The task is to set the biaxial strain in the (0001) plane so that the density of GeSn (R3m) is 5.49 g/cm³, give or take 0.01 g/cm³. We use GFN1-xTB calculations in tblite. The runs are limited to 0, +0.5, +1 and +1.5 %.

The first result, at 0 %, is 5.57 g/cm³. The result was too high, so the setting had to change. From physics, stretching a crystal usually lowers its density. This points to +0.5 %, which gave 5.55 g/cm³. The direction was right, but the step was too small. A run at +1 %, further along, gives 5.52 g/cm³. We draw a straight line through the last two results. It meets the target at about +1.50 %. So we run at +1.5 %, the closest available setting, and get 5.49 g/cm³. That is close enough to the target of 5.49 g/cm³. The search stops here.